Calculations with r2SCAN (VASP 6.6.1) are used to find the pressure that brings the lattice parameter c of MnGa (P4/mmm) to 3.67 Å, within 0.01 Å. Calculations are available only at the following settings: 0, 3, 6 and 9 GPa.

The search starts at 3 GPa, giving 3.72 Å. It is known that pressure usually shortens the lattice parameters. As the value so far is too high, the search moves to 6 GPa, which gives 3.67 Å. The setting 6 GPa yields 3.67 Å, which satisfies the target of 3.67 Å. Two runs were needed.